To find the biaxial strain in the (110) plane that brings the in-plane stress of CdCu2GeSe4 (I-42m) to −1.8 GPa (tolerance 0.2 GPa), we ran a series of r2SCAN calculations in GPAW. Only the settings -1.5, -0.75, +0.75 and +1.5 % are accessible in the present set of runs.

A first calculation at +0.75 % results in 0.8 GPa.

At this stage the result was too high. It is known that more stretching needs more tensile stress, so −1.5 % was chosen next, giving −1.7 GPa. This lies within the tolerance, and the search for −1.8 GPa ended after two runs.